## Screening films that contain aluminium for a target ionisation energy

The aim of this search is to find which of 13 films that contain aluminium has an ionisation energy of 6.35 eV, within 0.10 eV. The ionisation energy is calculated for one candidate at a time with r2SCAN+D3(BJ)-ATM in the unnamed code. Earlier calculations provide the band gap for every candidate, as set out in the following table.

```
candidate         crystal structure    film  band gap (eV)
Al2SiGeO7(010)                   Cm  11.8 Å          3.702
AlGa3As2P2(010)                  Cm   3.9 Å          2.081
K2NaAlF6(110)                 Fm-3m   8.6 Å          6.318
AlGaInP3(11-20)                P3m1   7.9 Å          1.657
SrAlGaSe4(100)               P4/nbm  11.5 Å          2.567
ZnAlPS(11-20)                   R3m  13.4 Å          2.165
Al6As5P(10-10)                 P31m  18.1 Å          1.919
ZnAlNO(100)                  Pca2_1   8.2 Å          2.246
ScAlN2(110)                  P4/mmm   6.4 Å          1.731
AlGa2As3(100)                  Imm2   4.0 Å          1.996
AlGaCu2O4(11-20)              P-3m1   7.4 Å          1.246
AlInSbAs(11-20)                P3m1   6.6 Å          1.046
Sc3AlN4(11-20)                 R-3m   4.6 Å          0.250
```

The choice among the candidates draws on earlier results for films that contain aluminium, in which those with a larger band gap mostly also have a higher ionisation energy.

1. The search started from ScAlN2(110), for which the calculated ionisation energy is 3.67 eV.
2. As the value is too low, the search moved to a larger band gap, taking Al2SiGeO7(010) (3.702 eV). The outcome was 7.39 eV.
3. Joining the last two results by a straight line gives a band gap of about 3.151 eV for the target. Among those left, SrAlGaSe4(100) (2.567 eV) is nearest, and its result was 6.29 eV.

The result matches the target of 6.35 eV, so this is the crystal that was looked for.